## Crystals of space group P2/m that contain oxygen with a given minimum direct gap

Among 10 crystals of space group P2/m that contain oxygen, one with a minimum direct gap of 5.1 eV within 0.1 eV is sought. SCAN calculations in VASP treat one candidate at a time. All crystal structures are those relaxed with PBE before the present runs.

Candidates listed with their known mean atomic mass:

| candidate | mean atomic mass (u) |
|---|---|
| SrLi8CdB4O12 | 18.9 |
| SrCaLi8B4O12 | 16.1 |
| GeSn3O8 | 46.4 |
| Si2GeSnO8 | 31.3 |
| SrLi8MgB4O12 | 15.5 |
| Ti3GeO8 | 28.7 |
| Hf3GeO8 | 61.3 |
| HfSi2GeO8 | 36.3 |
| ZrSi2GeO8 | 29.0 |
| Zr3GeO8 | 39.5 |

Earlier results for crystals of space group P2/m that contain oxygen show that those with a higher mean atomic mass mostly have a smaller minimum direct gap. This trend guides the choice of candidates, and it applies only to crystals of space group P2/m that contain oxygen.

Zr3GeO8 comes first and gives 2.7 eV. Below target, so a lower mean atomic mass is needed. SrCaLi8B4O12, at 16.1 u, gives 5.0 eV. This matches the target of 5.1 eV within the tolerance, so the crystal is the one looked for.